I look for the biaxial strain in the (0001) plane that gives ReWSe2S2 (P-6m2) a density of 8.495 g/cm³, within 0.010 g/cm³. Method: rev-vdW-DF2, run in VASP. I have no settings other than 0, +0.75, +1.5 and +2.25 % to work with.

First run, at 0 %: 8.701 g/cm³. Current result: too high. Because stretching a crystal usually lowers its density, the next setting is +1.5 %. It gives 8.559 g/cm³. A linear estimate gives about +2.18 %. I take +2.25 %, the nearest setting, and get 8.492 g/cm³. This result is within the tolerance, so no further runs are needed.